# Screening chlorine-doped crystals for substitution energy

The search looks among 12 chlorine-doped crystals for one with a substitution energy of 1.444 eV, within 0.090 eV. Candidates are calculated one by one with PET-OMAD-S in UPET 0.3.1.

Earlier calculations give the change in volume per atom for every candidate, as listed below.

```
candidate   crystal structure                                                                defect  change in volume (%)
Cd3HgTe3Se                R3m                                            Cl-doped, cell of 32 atoms                   1.4
Zr5C2N3                  R-3m                                            Cl-doped, cell of 40 atoms                   1.8
Sn3TeSe2                P-3m1                                            Cl-doped, cell of 24 atoms                  -0.4
Cu2S                 I4_1/amd  Cl-doped, +0.75% biaxial strain in the (001) plane, cell of 24 atoms                   1.1
PbTe                NiAs type                                            Cl-doped, cell of 32 atoms                  -0.5
CdTe                   P3_121                                            Cl-doped, cell of 24 atoms                  -0.6
V5S4                     I4/m                                            Cl-doped, cell of 27 atoms                   0.2
Ni3Se4                   C2/m                                            Cl-doped, cell of 28 atoms                   0.2
Zr3TiN4                P4/mmm                                            Cl-doped, cell of 32 atoms                   3.3
CuS2                     Pa-3                                            Cl-doped, cell of 24 atoms                   0.8
Ta2Se8I                  I422                                            Cl-doped, cell of 44 atoms                  -1.5
TiVRuC                  P-3m1                                            Cl-doped, cell of 32 atoms                   2.2
```

Earlier data on chlorine-doped crystals show that the substitution energy is mostly higher where the change in volume per atom is larger. This holds for chlorine-doped crystals and directs the search. Cl-doped CuS2 comes first and gives a substitution energy of 0.507 eV. With the value too low, the next candidate is Cl-doped Zr5C2N3, with a larger change in volume per atom (1.8 %). It yields 1.435 eV. This is the crystal that was looked for, and the search ends.